I wanted to find the share of Zn replaced by Mg at which ZnSe (zinc blende) had a shear modulus of 28 GPa, to within 1 GPa, and ran PET-OMAD-S calculations in UPET 0.3.1 to find it. The set of settings open to calculation was 0, 25, 50, 75 and 100 %, and nothing else.

The starting point was 50 %, and the run there gave 19 GPa. Too low, and one point was not enough to know the direction. A second run at 75 % gave 16 GPa. The result moved the wrong way, so the next setting was 25 %, on the opposite side. It gave 23 GPa. Still not far enough, though the direction was right, so I continued to 0 %. That gave 28 GPa. The result was within the tolerance, which ended the search after four runs.

The runs described above, in the order they were made, were as follows:

```
share replaced (%)  shear modulus (GPa)
50                                   19
75                                   16
25                                   23
0                                    28
```